**Picking a crystal by formation energy from crystals of space group I-4**

Aim: find which of 14 crystals of space group I-4 reaches a formation energy of -1.0981 eV/atom, give or take 0.0900 eV/atom. Method PBEsol, program VASP 6.6.1, one crystal at a time.

From earlier calculations I already have the volume per atom of each candidate:

```
candidate   volume per atom (Å³)
CuAuRe2O8                  12.88
MgCdGe2P4                  22.02
Ga2CuAgSe4                 22.89
Al2Ga5InP8                 20.78
Cd4SiSnO8                  14.64
InCu2BS4                   17.08
V4Ge5Sn                    17.70
BaMgWMoO8                  13.65
LaScNb2O8                  12.24
ZrSi5N8                    10.53
Ga4InAs4P                  23.10
K2BaGeO4                   19.93
Na2BeSnS4                  22.08
GaInCdTe4                  32.64
```

For crystals of space group I-4, earlier results suggest that the formation energy is mostly higher where the volume per atom is larger. I pick candidates on that basis.

Run 1 is Na2BeSnS4, giving -0.8930 eV/atom. Too high, so next a crystal with a smaller volume per atom: Al2Ga5InP8, at 20.78 Å³. It gives -0.4126 eV/atom. Al2Ga5InP8 does not follow the guide: its result is further off. So volume per atom is not the only thing that matters, and I continue. Since the value is too high, I pick InCu2BS4, whose volume per atom is smaller at 17.08 Å³. Result: -0.4410 eV/atom. That is above the target. I move to a smaller volume per atom and take CuAuRe2O8 (12.88 Å³), which gives -1.0317 eV/atom. This crystal meets the target of -1.0981 eV/atom, and the search is over.